At which share of Pb replaced by Si does the electron affinity of ZnPbCl6 (single layer) reach 6.10 eV, within 0.02 eV? Calculations with PBEsol in VASP answer this. Runs are possible only at 0, 33.3, 66.7 and 100 %.

The first run is at 100 %. It gives 3.63 eV. The first run sat at an end of the range. Its value was too low. So only the settings on one side are left. We try 33.3 % next and get 6.13 eV. The target lies between the results at 33.3 % and 100 %. So the next run is at 66.7 %, between them. It gives 6.09 eV. This is within the tolerance of the target value. We stop here after three runs. By interpolation, the exact value of 6.10 eV lies at about 58.4 %.